Biaxial strain in the (001) plane as a control parameter for the strain normal to the plane of Ni2Si (Pnma)

The question addressed here is the biaxial strain in the (001) plane needed for the strain normal to the plane of Ni2Si (Pnma) to reach 1.564 % within 0.300 %. It is answered by PBEsol calculations run in VASP. Calculations are available only at -3, -1.5, +1.5 and +3 %.

The search starts at -3 %, where the result is 3.273 %. So far the value is too high. It is known that a crystal that is stretched in a plane usually gets thinner across it. The next run accordingly used -1.5 % and obtained 1.470 %.

The value falls within the tolerance, which ends the search after two runs. The runs, interpolated, suggest that exactly 1.564 % corresponds to about -1.58 %.